At which biaxial strain in the (0001) plane does the density of MnS (R-3m) come to 4.376 g/cm³, within 0.008 g/cm³? This was determined from PBE calculations in VASP. Apart from -2.25, -1.5, -0.75 and 0 %, no settings are accessible to the runs.

The first run, at -2.25 %, gives 4.394 g/cm³. The value so far is too high. Since stretching a crystal usually lowers its density, the next run uses -0.75 %, which gives 4.316 g/cm³. The target is bracketed by -2.25 % and -0.75 %. At -1.5 %, which lies between them, 4.354 g/cm³ is obtained. Between the adjacent settings -2.25 % and -1.5 %, the result passes through the target of 4.376 g/cm³, but both values miss it by more than the tolerance. The best available setting is therefore -2.25 %, with 4.394 g/cm³. A linear estimate puts the crossing at about -1.91 %.

A summary of all runs, in the order of execution, is given here.

| strain (%) | density (g/cm³) |
|---|---|
| -2.25 | 4.394 |
| -0.75 | 4.316 |
| -1.5 | 4.354 |